## Finding a wanted ionisation energy within films that contain sulfur

Which of 11 films that contain sulfur has an ionisation energy of 5.39 eV, within 0.07 eV? To answer this, HSE06 calculations in VASP were run for one candidate at a time. The calculations used structures relaxed beforehand with PBE.

The table below records the band gap of each candidate, taken from earlier calculations.

| candidate | crystal structure | film | band gap (eV) |
|---|---|---|---|
| PbSnS2(10-10) | R-3m | 7.3 Å | 1.32 |
| NaBiS2(11-20) | R-3m | 8.1 Å | 2.59 |
| CdHgTeS(11-20) | P3m1 | 8.9 Å | 1.79 |
| CdSbS2Cl(001) | Pnma | 6.4 Å | 2.03 |
| ZnAlInS4(11-20) | R3m | 7.9 Å | 2.46 |
| Cu3AuSO(11-20) | R3m | 13.1 Å | 2.17 |
| MgCdS2(11-20) | P3m1 | 4.1 Å | 3.93 |
| SnPbTeS(11-20) | R3m | 6.6 Å | 0.80 |
| CuSbS2(010) | Pnma | 9.6 Å | 1.47 |
| Cd2SeS(11-20) | P3m1 | 6.4 Å | 2.77 |
| PbS(001) | rock salt | 12.0 Å | 1.95 |

The search drew on earlier results for films that contain sulfur, in which a larger band gap mostly coincided with a higher ionisation energy. Candidate 1, Cu3AuSO(11-20), gave an ionisation energy of 5.95 eV. Since the value exceeded the target, CuSbS2(010) was chosen for its smaller band gap of 1.47 eV. Its result was 5.73 eV. Above target, so the search moved to a smaller band gap: PbSnS2(10-10) (1.32 eV) gave 5.40 eV. It matched 5.39 eV within the tolerance, which identified it as the crystal looked for. The search took three runs.